### Candidates from crystals of space group P1 with a target formation energy

Candidates: 10 crystals of space group P1. Target: a formation energy of -0.4837 eV/atom, within 0.0300 eV/atom. Method r2SCAN, code VASP, one candidate per run.

Known values of mean atomic mass for the candidates:

```
candidate      mean atomic mass (u)
MgZn3Cl8                         42
Al3In3Sb2AsP3                    70
YZn2InSi2N6                      40
Mg2Zn2SeS3                       44
Al6GaBP8                         31
Zn2CdHg2PbS6                     87
Be2SiSnSb3As                     76
Al3GaPN3                         28
AlGaIn2AsP3                      62
Al3InAs2P2                       51
```

Earlier results for crystals of space group P1 show that those with a higher mean atomic mass mostly have a higher formation energy. This guides the choice.

The first candidate is Al6GaBP8, with a calculated formation energy of -0.5985 eV/atom.

The value is below the target, so YZn2InSi2N6 comes next. Its mean atomic mass, 40 u, is higher, and its result is -0.9655 eV/atom.

Against expectation, YZn2InSi2N6 moved the result away from the target. The mean atomic mass is a rough guide only. Since the value is below the target, a candidate with a higher mean atomic mass follows: AlGaIn2AsP3, at 62 u. Result: -0.4645 eV/atom.

It matches the target of -0.4837 eV/atom. Search complete after three runs.